Searching crystals that contain cadmium for a chosen band gap

The target is a band gap of 1.45 eV, within 0.10 eV. The candidates are 15 crystals that contain cadmium. One candidate at a time is calculated with PBE+D3(BJ) in VASP 6.6.1.

Each candidate has a formation energy from earlier calculations. These values are collected in the table.

<table>
<tr><th>candidate</th><th>formation energy (eV/atom)</th></tr>
<tr><td>MgCdH4O4 (C2/m)</td><td>−1.4283</td></tr>
<tr><td>Cd2AsPTe6 (P31m)</td><td>−0.0100</td></tr>
<tr><td>CsRbCd2Br6 (Fm-3m)</td><td>−1.4300</td></tr>
<tr><td>CaCdCl4 (C2/m)</td><td>−1.8482</td></tr>
<tr><td>Cd3HgS4 (Pm)</td><td>−0.5502</td></tr>
<tr><td>CdBiClO2 (P2_1/m)</td><td>−1.2725</td></tr>
<tr><td>Zn2CdHgS4 (P3m1)</td><td>−0.6117</td></tr>
<tr><td>Cd3Cu5O8 (Imm2)</td><td>−0.5453</td></tr>
<tr><td>CdHg3Cl8 (P-42m)</td><td>−0.7563</td></tr>
<tr><td>Ca2CdSnH8 (P4mm)</td><td>−0.1220</td></tr>
<tr><td>Zn3CdSn2O6 (Pmm2)</td><td>−1.0991</td></tr>
<tr><td>CdHg3Br8 (Pmm2)</td><td>−0.7163</td></tr>
<tr><td>Rb2CdI3Cl (Immm)</td><td>−1.4372</td></tr>
<tr><td>CdI2 (P3m1)</td><td>−0.8615</td></tr>
<tr><td>CdI2 (P6_3mc)</td><td>−0.8619</td></tr>
</table>

Among crystals that contain cadmium, a higher formation energy mostly goes with a smaller band gap. This rule comes from earlier results. It is used to pick the next candidate.

The first candidate is CdBiClO2. Its band gap comes out as 2.96 eV.

The target is lower. Hence Zn2CdHgS4 is tried, whose formation energy is higher at −0.6117 eV/atom. Its value is 0.78 eV.

The last two results, joined by a straight line, suggest a formation energy of about −0.8148 eV/atom. Among those left, CdI2 (P3m1) (−0.8615 eV/atom) is closest, and it gives 2.25 eV.

If the last two results are joined by a straight line, the target corresponds to a formation energy of roughly −0.7256 eV/atom. Among those not yet calculated, CdHg3Br8 (−0.7163 eV/atom) is nearest, and the result is 1.47 eV.

This crystal is the one that was looked for.